We look for the pressure that brings the mean nearest-neighbour distance of Mg3ZnO4 (P4/mmm) to 2.083 Å, allowing a deviation of 0.002 Å. Each run uses rigid-ion Morse in LAMMPS 22 Jul 2025. We are restricted to runs at 0, 2.5, 5 and 10 GPa.

Starting at 0 GPa, we obtain 2.100 Å.

It is known that pressure usually brings the atoms closer together. Since the value so far is too high, this points the search toward 2.5 GPa, and that setting gives 2.090 Å.

A linear estimate based on the last two runs gives about 4.2 GPa. Running at the nearest setting, 5 GPa, yields 2.082 Å.

This meets the target of 2.083 Å within the tolerance, and the search ends.